Searching films with (100) faces for a wanted ionisation energy

Using Quantum ESPRESSO with LDA, we calculate the ionisation energy of 15 films with (100) faces one at a time until one comes within 0.100 eV of 6.415 eV.

For reference, the following table lists the band gap of each candidate, taken from earlier calculations.

| candidate | crystal structure | film | band gap (eV) |
|---|---|---|---|
| Li3AlGa2O6(100) | C2/m | 4.3 Å | 2.2 |
| ZnHgF4(100) | Cmmm | 10.5 Å | 1.3 |
| Zr2TeSO2(100) | P2_1 | 5.8 Å | 0.9 |
| RbGaClF3(100) | – | 7 Å, Cl at the surface | 4.9 |
| KAuCl4(100) | I4/mcm | 7.1 Å | 1.6 |
| Zn4CdSe5(100) | I-4m2 | 8.0 Å | 1.6 |
| PbClF(100) | P4/nmm | 10.0 Å | 3.3 |
| HfO2(100) | – | 9 Å, Hf at the surface | 3.3 |
| Si2GeSn(100) | Pmma | 8.0 Å, H-capped | 0.4 |
| Al2O3(100) | C2/m | 5.7 Å | 4.4 |
| Sc3Ga2N5(100) | C2/m | 7.0 Å | 1.0 |
| Hf3Sn2O10(100) | – | 9 Å, Sn at the surface | 0.5 |
| Ga3SbAsP(100) | Imm2 | 10.1 Å | 0.4 |
| TaNbO5(100) | Pmn2_1 | 9.5 Å | 2.1 |
| SrTiO3(100) | I4/mcm | 5.4 Å | 3.3 |

The choice is guided by earlier results for films with (100) faces: those whose band gap is larger mostly have an ionisation energy that is higher. First up is Al2O3(100), which gives 7.287 eV. With the result above the target, we try PbClF(100), whose band gap of 3.3 eV is smaller. Its result is 6.497 eV. It therefore matches the target of 6.415 eV, and the search is complete.